Task: find the pressure that brings the lattice parameter b of HgSnPb2 (Cm) to 3.41 Å. The result may deviate by 0.01 Å. We compute with PBEsol in VASP. We can run the calculation at 0, 1.5, 3, 4.5 and 6 GPa, and at no other setting.

A run at 6 GPa comes first. It returns 3.28 Å.

The value so far is too low. We know that pressure usually shortens the lattice parameters. The next setting is therefore 4.5 GPa. It gives 3.30 Å.

The step helped, but not enough. We continue to 3 GPa. This gives 3.34 Å.

Draw a straight line through the last two points. It meets the target near 0.4 GPa. At 0 GPa, the closest setting, we get 3.41 Å.

That lies within the tolerance. The search took four runs.